Which pressure brings the mean nearest-neighbour distance of HfB2 (P6/mmm) to 2.0115 Å, within 0.0020 Å? PET-MAD-S 1.6 calculations in UPET give the answer. Settings are limited to 0, 2.5, 5, 7.5 and 10 GPa.

At 10 GPa, the first run gives 2.0047 Å.

The current result is too low. This points to 7.5 GPa, because pressure usually brings the atoms closer together, and the run at 7.5 GPa gives 2.0113 Å.

The run at 7.5 GPa gives 2.0113 Å, which meets the target of 2.0115 Å.